Out of 11 crystals that contain beryllium, which one has an elastic constant C44 of 21.8 GPa, within 1.0 GPa? We calculate elastic constant C44 one candidate at a time with MACE-MPA-0 in MACE.

From earlier calculations we already know the volume per atom for every candidate. The table lists them.

| candidate | structure | volume per atom (Å³) |
|---|---|---|
| BeSe | wurtzite | 17.90 |
| ZnBeCdSe3 | P3m1 | 23.54 |
| Be2GeSnAs4 | I-4 | 21.47 |
| Be4CdAu3 | R3 | 13.29 |
| BeCdSeS | P3m1 | 21.47 |
| ZnBeTe2 | P3m1 | 26.33 |
| BeTeO4 | I-4 | 14.80 |
| BeTe | wurtzite | 23.37 |
| BeHg2Te3 | P3m1 | 32.01 |
| ZnBeS2 | P-4m2 | 17.20 |
| Mg2BeSeS2 | P3m1 | 21.63 |

So to pick the next candidate, we lean on what earlier results show for crystals that contain beryllium: those with a larger volume per atom mostly have a lower elastic constant C44.

We begin with Be2GeSnAs4 and get an elastic constant C44 of 44.8 GPa. Since the result is above the target, we pick BeHg2Te3 with its larger volume per atom of 32.01 Å³. That gives 14.2 GPa. Since the result is below the target, we pick ZnBeTe2 with its smaller volume per atom of 26.33 Å³. That gives 21.6 GPa. That matches the target of 21.8 GPa within the tolerance, so this crystal is the one we wanted.